Using PBE in VASP 6.6.1, we search for the pressure at which the density of Ag2Te (F-43m) equals 8.016 g/cm³ within 0.010 g/cm³. Keep in mind that runs exist for 0, 0.5, 1 and 2 GPa only.

Starting at 1 GPa, we obtain 7.899 g/cm³. So far the value is too low. Since pressure raises the density, the next run uses 2 GPa, which gives 8.019 g/cm³. This lies within the tolerance of the target, so no further runs are needed. By interpolation, the setting for exactly 8.016 g/cm³ is about 1.975 GPa.